# The share of Ge replaced by Si at which Ge (diamond) reaches a set lattice parameter a

This section looks for the share of Ge replaced by Si that gives Ge (diamond) a lattice parameter a of 5.7574 Å, within 0.0100 Å. All runs use PBE in VASP 6.6.1. Calculations are available only at 0, 37.5, 50, 75 and 100 %.

At 75 %, the first run gives 5.5303 Å. The value so far is below the target. The direction of change is not yet known. A second run at 50 % gives 5.5962 Å. The value moved toward the target but did not reach it. A run further on, at 0 %, gives 5.7575 Å. This is within the tolerance. The search ends here.

The table below lists all runs described above, in the order in which they were made.

| share replaced (%) | a (Å) |
|---|---|
| 75 | 5.5303 |
| 50 | 5.5962 |
| 0 | 5.7575 |